The target is a band gap of 1.619 eV ± 0.020 eV for K2Na2I2O (I4/mmm). The share of I replaced by Cl is varied, and each setting is evaluated with r2SCAN in VASP. Of all conceivable settings, runs are possible only at 0, 25, 50, 75 and 100 %.

The first setting tested was 75 %, giving 1.732 eV. As the result lies above the target and the trend is not yet known, a second point was calculated at 50 %, with the result 1.839 eV. Since the result departed further from the target, the search was continued on the other side at 100 %, where 1.607 eV was obtained. With this result inside the tolerance, the search was concluded after three runs. An exact value of 1.619 eV would be expected at approximately 97.6 %, by interpolation between the runs.